**Pressure as a control on the lattice parameter a of HfCl3 (P6_3/mcm)**

Using r2SCAN+D3(BJ) in VASP, the pressure is varied until the lattice parameter a of HfCl3 (P6_3/mcm) lies within 0.01 Å of 6.12 Å. Runs are possible at 0, 0.5, 1, 1.5 and 2 GPa only, so the answer has to be one of these settings.

Starting at 0 GPa, the calculation gives 6.32 Å. It is known that pressure usually shortens the lattice parameters. With the current value too high, this points to 0.5 GPa, and the result there is 6.23 Å.

A straight line through the last two runs reaches the target at about 1.11 GPa. The nearest available setting is 1 GPa, which gives 6.17 Å. From a linear estimate through the last two runs, the target lies near 1.42 GPa, so the next run is at 1.5 GPa, the closest setting available. It gives 6.12 Å. With this value inside the tolerance, the search stops after four runs.